The goal is a density of 17.09 g/cm³ for W2C (Pbcn), within 0.01 g/cm³. We change the strain along [001] under uniaxial stress and calculate the density with PBEsol, using GPAW 26.7.0. Pick the setting from this list: 0, +0.8, +1.6 and +2.4 %. Other values cannot be run.

Run 1 is at +2.4 %. We get 16.91 g/cm³.

So far the result is too low. We use a known fact here: stretching a crystal usually lowers its density. This points to +1.6 %, which gives 16.97 g/cm³.

From the last two runs, a straight line points to about 0.00 %. We use 0 %, the nearest available setting. The result is 17.09 g/cm³.

The result is within the tolerance. The search is done.